## Finding a crystal among crystals that contain tungsten that has the wanted formation energy

To find a formation energy of -0.45 eV/atom within 0.04 eV/atom among 9 crystals that contain tungsten, we calculated the candidates one at a time with PBE+D3(BJ) in VASP.

Here is the volume per atom for each candidate, taken from earlier calculations.

| candidate | structure | volume per atom (Å³) |
|---|---|---|
| W4Te5Se3 | Pm | 22.985 |
| Ta2W2SeS7 | P3m1 | 18.414 |
| ReW2MoS8 | Imm2 | 17.280 |
| V2W2Se3S5 | P3m1 | 17.935 |
| NbWO4 | Cm | 11.947 |
| VWS4 | Cm | 16.672 |
| W3MoTe2S6 | Pm | 19.277 |
| ZrTaW2S8 | Pmm2 | 18.688 |
| PtWTe2Se2 | P3m1 | 22.401 |

Since earlier results for crystals that contain tungsten show a larger volume per atom mostly going with a higher formation energy, the search follows that pattern when choosing candidates. First up is ZrTaW2S8. Its formation energy comes out at -1.07 eV/atom. The result is below the target, so the next candidate should have a larger volume per atom. PtWTe2Se2, with 22.401 Å³, comes out at -0.09 eV/atom. That is too high, so next comes a crystal with a smaller volume per atom: W3MoTe2S6, at 19.277 Å³. It gives -0.72 eV/atom. No match this time. For the target (-0.45 eV/atom), the results and the selection rule point to a volume per atom somewhere between 19.277 Å³ and 22.401 Å³, and none of the candidates left to try lies there. Closest so far: W3MoTe2S6, with -0.72 eV/atom.